# Searching crystals of two elements for a crystal with a wanted volume per atom

Among 11 crystals of two elements, we look for a volume per atom of 5.77 Å³, allowing 0.70 Å³. Candidates are calculated one after another with vdW-DF in VASP.

For all candidates, the mean atomic mass is known in advance:

```
candidate,mean atomic mass (u)
GaP (zinc blende),50.35
TiO2 (P4_2/mnm),26.62
TaF3 (ReO3 type),59.49
CdS (wurtzite),72.23
NbIr (P4/mmm),142.56
HgS (zinc blende),116.33
Cu2O (Pn-3m),47.70
BaO2 (I4/mmm),56.44
BN (zinc blende),12.41
GaSb (zinc blende),95.74
GaAs (zinc blende),72.32
```

Since earlier results for crystals of two elements mostly pair a higher mean atomic mass with a larger volume per atom, we choose candidates accordingly.

The first result, for NbIr, is 16.56 Å³. To bring the value down, the search moves to a lower mean atomic mass and takes GaSb (95.74 u), which gives 31.62 Å³. For GaSb, the value went the wrong way despite its mean atomic mass, which shows that other factors matter too. The search goes on. To bring the value down, the search moves to a lower mean atomic mass and takes BN (12.41 u), which gives 6.07 Å³. This crystal fits the search, and no further candidates need to be checked.